**Data on ZnS (P6_3mc): band gap versus biaxial strain in the (0001) plane**

The aim here is to find the biaxial strain in the (0001) plane at which the band gap of ZnS (P6_3mc) reaches 2.18 eV within 0.02 eV, using LDA calculations in SIESTA 5.4.2. Each structure entered these calculations after a prior relaxation with r2SCAN. Runs are available at -1.6, -0.8, 0, +0.8 and +1.6 % and at no other settings, which means the setting in question can only be one of these.

A first calculation at 0 % yields 2.22 eV. Since the value is too high and one run cannot indicate the direction, a second calculation is carried out at -1.6 %, with a result of 2.27 eV. Drawing a straight line through the two most recent points puts the target at roughly +1.28 %, and the run at +1.6 %, the nearest available setting, yields 2.03 eV. Because the target lies between the values found at 0 % and +1.6 %, the next setting is +0.8 %, where the result is 2.13 eV. The search ended without a setting inside the tolerance. Between the neighbouring settings 0 % and +0.8 %, the results bracket 2.18 eV, yet both miss it by too much. The closest is 0 % with 2.22 eV, while linear interpolation places the target near +0.36 %.

The table below lists every run described above, in the order in which it was carried out.

| strain (%) | band gap (eV) |
|---|---|
| 0 | 2.22 |
| -1.6 | 2.27 |
| 1.6 | 2.03 |
| 0.8 | 2.13 |